**Finding a crystal with a wanted effective hole mass among crystals of space group Cmcm**

Which of 9 crystals of space group Cmcm has an effective hole mass of 2.10 mₑ, within 0.06 mₑ? The effective hole mass is calculated with PBE in Quantum ESPRESSO, one candidate at a time. Earlier calculations give the minimum direct gap of each candidate, as listed below.

| candidate | minimum direct gap (eV) |
|---|---|
| La3NbO7 | 3.090 |
| LaPO4 | 4.037 |
| KAu2Br3 | 2.449 |
| NbAsO4 | 1.432 |
| RbHO | 2.909 |
| Y3NbO7 | 3.004 |
| K2AgBi | 0.920 |
| K2CuAs | 1.165 |
| BiAsO4 | 2.283 |

Among crystals of space group Cmcm, a larger minimum direct gap mostly goes with a larger effective hole mass, according to earlier results. The choice of candidate follows this. Calculated first, NbAsO4 gives an effective hole mass of 0.47 mₑ. Too low, so the search moves to a larger minimum direct gap. La3NbO7, at 3.090 eV, gives 2.20 mₑ. A linear estimate puts the target near a minimum direct gap of 2.994 eV, so Y3NbO7, the nearest remaining at 3.004 eV, comes next. The result is 2.05 mₑ. Its result matches the target of 2.10 mₑ within the tolerance, and the search stops after three runs.